At which biaxial strain in the (0001) plane does WS2 (P6_3/mmc) attain a density of 7.83 g/cm³, within 0.03 g/cm³? The question was addressed by a series of PBE+D3(BJ) calculations in GPAW 26.7.0. Of all conceivable settings, runs are possible only at -2.4, -1.2, 0, +1.2 and +2.4 %.

The first run, at +2.4 %, gave 7.58 g/cm³. As the result is too low and stretching a crystal usually lowers its density, the search was moved accordingly. With +1.2 %, 7.73 g/cm³ was obtained. From a straight line through the last two points, the target is expected at approximately +0.4 %, so the nearest available setting, 0 %, was used next, giving 7.89 g/cm³. Neither 0 % nor +1.2 % gives a result within the tolerance of the target, although 7.83 g/cm³ lies between the two. No further settings are available between them. The best result is 7.89 g/cm³, obtained with 0 %, and the target corresponds to about +0.4 % on a straight line between the two results.